## Locating a crystal with a chosen density among crystals of space group R3m that contain carbon

Our target is a density of 5.648 g/cm³, within 0.200 g/cm³, among 12 crystals of space group R3m that contain carbon. Candidates are calculated one at a time with PET-OMat-S in UPET 0.3.1.

The mean atomic mass is already known for every candidate and is listed below.

| candidate | mean atomic mass (u) |
|---|---|
| VGaC2 | 36.17 |
| Zn2Ga2C3 | 43.75 |
| HfTiC | 79.46 |
| Nb2Si3Sn2C3 | 54.35 |
| Nb2AlC | 56.20 |
| GeSnC12 | 23.96 |
| HfTaSiC | 99.88 |
| GeSnC3 | 45.47 |
| ZrHf3CN3 | 85.09 |
| HfNbCN | 74.35 |
| TiTaVC2 | 60.76 |
| Nb4CrCN4 | 49.17 |

We are guided by earlier results for crystals of space group R3m that contain carbon, in which a higher mean atomic mass mostly came with a higher density. The first candidate is VGaC2, with a density of 4.899 g/cm³. This is too low, so we turn to a crystal with a higher mean atomic mass: Zn2Ga2C3, whose mean atomic mass is 43.75 u. It gives 5.765 g/cm³. This is close enough to 5.648 g/cm³ to satisfy the tolerance, and we take this crystal as the result.